This memo covers a search through 12 crystals that contain oxygen for a band gap of 2.71 eV, with a tolerance of 0.20 eV. I run PW91 calculations in GPAW on one candidate at a time. The geometries come from an earlier relaxation with PBE.

The mean atomic mass is already known for every candidate and is listed below.

| candidate | mean atomic mass (u) |
|---|---|
| PbTiO3 (P4mm) | 60.6 |
| ZrPb2O6 (C222) | 66.8 |
| GeSn3O8 (Pmmm) | 46.4 |
| ZrHf2O6 (C222) | 60.5 |
| Ba3PbO (Pm-3m) | 127.0 |
| ScPO4 (I4_1/amd) | 23.3 |
| KLaSn2O6 (P4/mmm) | 51.1 |
| InAgO (P-42m) | 79.6 |
| LiCNO (Cm) | 12.2 |
| LiMgVO4 (Cmcm) | 20.9 |
| Al2In2CdHgO8 (Pm) | 51.8 |
| MgGeO3 (C2/c) | 29.0 |

Earlier results for crystals that contain oxygen show that those with a higher mean atomic mass mostly have a smaller band gap. This relation guides the choice among the candidates.

1. The first candidate is InAgO, with a band gap of 0.00 eV.
2. That is too low, so the next candidate should have a lower mean atomic mass. I chose MgGeO3, whose mean atomic mass is 29.0 u. It gives 2.92 eV.
3. That is too high, so the next candidate should have a higher mean atomic mass. I chose GeSn3O8, whose mean atomic mass is 46.4 u. It gives 0.45 eV.

After three runs, I have no candidate to propose. The results and the rule I followed point to a mean atomic mass between 29.0 u and 46.4 u for the wanted crystal, yet every untried candidate lies outside that range. Of the crystals computed, MgGeO3 came closest, with 2.92 eV.